Which of 14 crystals that contain indium has a minimum direct gap of 0.305 eV, within 0.050 eV? The minimum direct gap is calculated with r2SCAN in GPAW 26.7.0, one candidate at a time. Before these calculations, the crystal structures were relaxed with PBE. The table below gives the known mean atomic mass of each candidate.

```
candidate   structure  mean atomic mass (u)
Y2AlInN4        P-4m2                 46.96
Cs2InAgBr6      Fm-3m                 96.79
AlGaInN3         P3m1                 42.26
InSe           I4/mcm                 96.90
AlInAs2           R3m                 72.91
ScAlIn2N4          Cm                 44.70
AlGaIn2N4          Cm                 47.80
Ga5InP6            Cm                 54.11
In2AsP           P3m1                 83.88
AlGaInN3         Imm2                 42.26
InBP2             R3m                 46.89
Al3InB2N6        P3m1                 25.12
ScGa2InO6          Cm                 39.52
GaInN2             Cm                 53.14
```

Earlier results for crystals that contain indium show that those with a higher mean atomic mass mostly have a smaller minimum direct gap, which helps guide the choice.

We start with Al3InB2N6. Its minimum direct gap comes out at 1.306 eV. That is too high, so a crystal with a higher mean atomic mass is next: Ga5InP6, whose mean atomic mass is 54.11 u. It gives 1.452 eV. The value for Ga5InP6 drifted away from the target despite its mean atomic mass. So mean atomic mass is not all that matters, and the search carries on. To bring the value down toward the target, a higher mean atomic mass was tried: Cs2InAgBr6, at 96.79 u, which gave 0.705 eV. Too high, so the next pick has a higher mean atomic mass. That is InSe, at 96.90 u, and it comes out at 0.281 eV. That matches 0.305 eV closely enough, so this crystal is the one.